### A target mean nearest-neighbour distance among crystals of three elements

The question is which of 11 crystals of three elements has a mean nearest-neighbour distance of 2.6536 Å, within 0.0400 Å. We calculate the mean nearest-neighbour distance one candidate at a time, with PET-MAD-S 1.6 in UPET. The table below lists the known mean atomic mass of each candidate.

```
candidate  structure  mean atomic mass (u)
Pb3TeSe2        C2/m                 151.2
CuSbTe2          R3m                 110.1
Al2InN3           Cc                  35.1
In3BP4         P-43m                  59.9
MoGeC2          P3m1                  48.2
LaRu2As2      I4/mmm                  98.2
Lu3InN4         C2/c                  87.0
Ga5GePb2        P3m1                 104.5
GeSn3C2        I-4m2                  75.5
Nb6AsP5           Cm                  65.6
PbSnS2          R-3m                  97.5
```

Among crystals of three elements, a higher mean atomic mass has mostly gone with a larger mean nearest-neighbour distance in earlier results. We use this to decide which candidate to try.

The first candidate is Al2InN3, and its mean nearest-neighbour distance comes out as 1.9260 Å. The result falls short of the target. Next comes LaRu2As2, with a higher mean atomic mass of 98.2 u, and it gives 2.6011 Å. If we draw a straight line through the last two results, the target falls at a mean atomic mass of roughly 103.1 u. The closest candidate left is Ga5GePb2, at 104.5 u, which yields 2.6287 Å. The search is complete after three runs, since this crystal meets the requirement.